### Finding a crystal with a chosen Young's modulus among crystals that contain bromine

The task is to find, among 8 crystals that contain bromine, a crystal with a Young's modulus of 28.73 GPa give or take 0.40 GPa. We work through the candidates one by one, using SevenNet-0 in SevenNet 0.13.0.

The table below gives the volume per atom for each candidate, taken from earlier calculations.

```
candidate                   volume per atom (Å³)
KBaI2Br (P4/mmm)                            55.1
Rb2SrCaBr6 (P2_1/c)                         38.2
Al2PBr (Pmn2_1)                             27.1
RbCdBr3 (cubic perovskite)                  34.7
Ca2PbBr6 (P-3m1)                            31.9
Cd3Br4F2 (I4/mmm)                           31.4
Cs2HgPbBr6 (P4/mmm)                         40.1
La2C2BrN4Cl (P-1)                           16.8
```

We can use what earlier results tell us about crystals that contain bromine. In these, the ones with a larger volume per atom mostly have a lower Young's modulus, and this steers the search.

We begin with Cs2HgPbBr6, which gives 20.56 GPa. The value lies below the target, so we turn to RbCdBr3, whose volume per atom of 34.7 Å³ is smaller. It comes out at 26.83 GPa. A straight line through the last two results puts the target at a volume per atom of about 33.1 Å³. Of the candidates left, Ca2PbBr6 comes nearest (31.9 Å³), and it gives 24.08 GPa. With Ca2PbBr6 we ended up further from the target, contrary to the rule of thumb. Clearly volume per atom does not decide everything, and we continue. We are too low, which points to a crystal with a smaller volume per atom. With 27.1 Å³, Al2PBr fits, and it gives 28.61 GPa. This is the crystal that meets the target, found after four runs.